## Tuning the minimum direct gap of Se (P3_121) by biaxial strain in the (0001) plane

At which biaxial strain in the (0001) plane does the minimum direct gap of Se (P3_121) come to 0.433 eV? The tolerance is 0.010 eV. Runs are done with PBE+D3(BJ) in VASP 6.6.1. Calculations can be done for -0.75, 0, +0.75 and +1.5 % and for no other settings.

At 0 %, the first calculation gives 0.504 eV. This is too high. One run does not show which way to go, so a second run is made at −0.75 %. It gives 0.427 eV. The value is within the tolerance. The target was 0.433 eV. Runs made: two runs.